For Sn5Se7S3 (P3m1), we search for the biaxial strain in the (0001) plane that gives a strain normal to the plane of -2.76 %, within 0.30 %, using r2SCAN+D3(BJ) as implemented in VASP 6.6.1. We compute this quantity only at -3, -1.5, +1.5 and +3 %.

The search begins at +1.5 %, which yields -1.31 %. With the current value too high, we turn to +3 %, because a crystal that is stretched in a plane usually gets thinner across it. This run yields -2.82 %. The result meets the tolerance, and no further runs are needed. Interpolating between the runs places a value of exactly -2.76 % at about +2.94 %.